Density of O (P4_2/mnm) as a function of pressure

The density of O (P4_2/mnm) depends on the pressure. The setting at which it reaches 2.085 g/cm³, within 0.040 g/cm³, is located here by calculations with HSE06+D3 in VASP 6.6.1. It should be understood that results can be obtained solely at 0, 2, 4, 6 and 8 GPa.

A first calculation at 0 GPa yields 1.391 g/cm³. The next run uses 4 GPa and gives 1.954 g/cm³. This setting was chosen because the value so far was too low, and pressure raises the density. The last step went in the right direction but not far enough. The next run, at 6 GPa, gives 2.098 g/cm³. This result agrees with the target of 2.085 g/cm³ within the tolerance, and the search ends after three runs.